## On the pressure required for a prescribed maximum zone-centre phonon frequency without LO shift of InTlSe2 (I4/mcm)

This study seeks the pressure that brings the maximum zone-centre phonon frequency without LO shift of InTlSe2 (I4/mcm) to 235.00 cm⁻¹, within 1.00 cm⁻¹, by means of PBEsol calculations with VASP 6.6.1. The set of settings at which runs were possible comprises 0, 1.5, 3, 4.5 and 6 GPa and no others.

We begin at 0 GPa, which gives 227.32 cm⁻¹.
A result that is too low at the outermost setting leaves only one direction open. The subsequent run therefore used 1.5 GPa, for which the value was 232.75 cm⁻¹.
The direction was right but the step too small. A run at 3 GPa, further along, gives 237.52 cm⁻¹.
Results for the neighbouring settings 1.5 GPa and 3 GPa lie on either side of the target of 235.00 cm⁻¹, and neither is within the tolerance. The best available setting is thus 1.5 GPa, which gives 232.75 cm⁻¹. Interpolating linearly between the two results yields an estimate of about 2.2 GPa.